# Target density among crystals of space group Fm-3m

Goal: a density of 15.04 g/cm³, within 0.40 g/cm³, among 8 crystals of space group Fm-3m. One candidate per run, calculated with PBE in VASP 6.6.1.

The mean atomic mass of each candidate is already known:

| candidate | mean atomic mass (u) |
|---|---|
| SrRh3 | 99.1 |
| PtRu3 | 124.6 |
| Si | 28.1 |
| Sb3Br | 111.3 |
| Au3As | 166.5 |
| Pt | 195.1 |
| BaZn2H6 | 30.5 |
| Cu3Ru | 72.9 |

In earlier results on crystals of space group Fm-3m, mean atomic masses and densities mostly rise together, a higher mean atomic mass going with a higher density. The search relies on this.

1. Si comes first and gives 2.81 g/cm³.
2. To raise the result, Au3As is tried, with a higher mean atomic mass of 166.5 u. It gives 14.93 g/cm³.

The search stops here, since this crystal matches 15.04 g/cm³.